This memo reports a search among 8 crystals that contain silver for one with a density of 4.52 g/cm³, to within 0.20 g/cm³. Candidates are calculated one after another with PBEsol using VASP 6.6.1.

Already available for all candidates is the mean atomic mass, shown below.

\begin{tabular}{lrr}
\hline
candidate & structure & mean atomic mass (u) \\
\hline
Li2AgGe & F-43m & 48.59 \\
Mg3Ag & P6\_3/mmc & 45.20 \\
KIn6Ag4 & P-6m2 & 105.41 \\
CsAgPb2I6 & P4/mmm & 141.66 \\
CuAgC4N6 & Amm2 & 25.29 \\
In3Ni2Ag & Cmmm & 94.95 \\
AgAu2 & P6\_3/mmc & 167.27 \\
In2AgAuSn & Amm2 & 130.64 \\
\hline
\end{tabular}

Guided by earlier results for crystals that contain silver, where a higher mean atomic mass mostly came with a higher density, the search picks candidates accordingly. A first calculation for In2AgAuSn returns 10.04 g/cm³. That is too high, so a crystal with a lower mean atomic mass is next: Li2AgGe, with a mean atomic mass of 48.59 u. It gives 5.47 g/cm³. From the last two results, a linear estimate calls for a mean atomic mass of roughly 31.53 u. Next is CuAgC4N6, with 25.29 u, returning 2.98 g/cm³. A straight line through the last two results puts the target at a mean atomic mass of about 39.70 u. Of the remaining candidates, Mg3Ag comes nearest (45.20 u), and it gives 3.85 g/cm³. Search status: closed without a match. Based on the results so far and the rule guiding the search, the wanted crystal should have a mean atomic mass between 45.20 u and 48.59 u. None of the untried candidates falls in that range. The closest result was that of Mg3Ag, at 3.85 g/cm³.